The goal is to find the strain along [110] under uniaxial stress that gives RuO2 (rutile) a volume per atom of 10.36 Å³, within 0.01 Å³. Calculations with r2SCAN in the unnamed plane-wave code are used for this. The set of possible settings is -0.5, 0, +0.5 and +1 %, and no others can be run.

I started at 0 %. This gives 10.39 Å³. So far the result is too high. Since stretching a crystal usually gives it more volume, the next setting should be −0.5 %. The run with −0.5 % gives 10.36 Å³. This value is close enough to 10.36 Å³. No further runs are needed.